The number of layers at which the band gap of GaS (P6_3/mmc) attains 1.783 eV, within 0.040 eV, was located by means of PBE+D3(BJ) calculations in VASP 6.6.1. Runs are available at 1, 2, 3 and 4 layers and at no other settings.

The first calculation, at 1 layer, gave 2.565 eV. An extreme setting was used for the first run, and its value exceeded the target. The remaining candidates therefore all lay to one side of it. Moving to 2 layers gave 2.107 eV.

Since the step did not go far enough, the next point was taken beyond it, at 4 layers, giving 1.806 eV. With this value inside the tolerance, the search was concluded.